**Which thickness of a film with (0001) faces gives NbSi2 (P6_222) the required density of states near the Fermi level**

The task is to find the thickness of a film with (0001) faces at which the density of states near the Fermi level of NbSi2 (P6_222) reaches 0.724 states/eV per atom, within 0.004 states/eV per atom. r2SCAN calculations in GPAW 26.7.0 provide the answer. We can run calculations only at 6.6, 8.8, 11 and 13.1 Å.

At 6.6 Å, the first run yields 0.823 states/eV per atom. The search opens at the extreme end of the range, and the result there is too high. That leaves settings on one side only. We run 8.8 Å next and obtain 0.725 states/eV per atom. This lies within the tolerance around the target of 0.724 states/eV per atom, so the search stops after two runs.